This search targets an electron affinity of 3.66 eV, within 0.07 eV, among 13 films that contain tin. Each candidate is calculated separately with PBE in Quantum ESPRESSO 7.5.

The candidates and their band gap, as obtained in earlier calculations, are:

| candidate | crystal structure | film | band gap (eV) |
|---|---|---|---|
| SnPbTeS(11-20) | R3m | 6.6 Å | 0.446 |
| K2SnTe3(001) | Cmce | 8.8 Å | 1.391 |
| Rb2SnF6(10-10) | P-3m1 | 10.7 Å | 5.339 |
| ZnSnN2(11-20) | R3m | 6.8 Å | 0.273 |
| MgSnO2(100) | P4/nmm | 9.3 Å | 1.238 |
| CdSn2Te3(10-10) | P-3m1 | 7.8 Å | 0.533 |
| ScSnSe2I(100) | I-4m2 | 6.8 Å | 0.701 |
| GeSnN2(010) | Ima2 | 3.9 Å | 1.079 |
| MgSn2O3(010) | P2_1/m | 6.0 Å | 1.397 |
| SnPbTe2(110) | P4/mmm | 19.4 Å | 0.661 |
| GeSnO4(001) | P2_1/c | 10.3 Å | 1.039 |
| SnGeSiC(11-20) | R3m | 7.5 Å | 0.200 |
| SiGeSn(010) | Cm | 8.4 Å, H-capped | 1.059 |

Guided by earlier results for films that contain tin, in which the electron affinity is mostly smaller where the band gap is larger, the search proceeds accordingly. First, CdSn2Te3(10-10) is calculated, yielding 4.10 eV. The result exceeds the target. We turn to GeSnN2(010), whose band gap is larger at 1.079 eV, and obtain 3.88 eV. A straight line through the last two results puts the target at a band gap of about 1.625 eV. Of the remaining candidates, MgSn2O3(010) comes nearest (1.397 eV) and gives 3.10 eV. The last two results, joined by a straight line, point to a band gap of roughly 1.169 eV. MgSnO2(100), with 1.238 eV, is nearest among those left and returns 3.70 eV. No further candidates need to be examined, since this crystal meets the tolerance.